We look for the biaxial strain in the (110) plane at which ZnCu (CsCl type) has a density of 8.77 g/cm³ (to within 0.02 g/cm³), using PBEsol in GPAW. Runs can be performed at -3.6, -2.4, -1.2 and 0 %, but not at any intermediate setting.

The first calculation, at 0 %, yields 8.66 g/cm³. Given that stretching a crystal usually lowers its density, we step from a result that is too low to -2.4 %. There we find 8.92 g/cm³. The last two runs suggest, on a straight line, a setting of about -1.0 %. We use -1.2 % and get 8.78 g/cm³. The run at -1.2 % gives 8.78 g/cm³ and meets the target, so the search ends after three runs.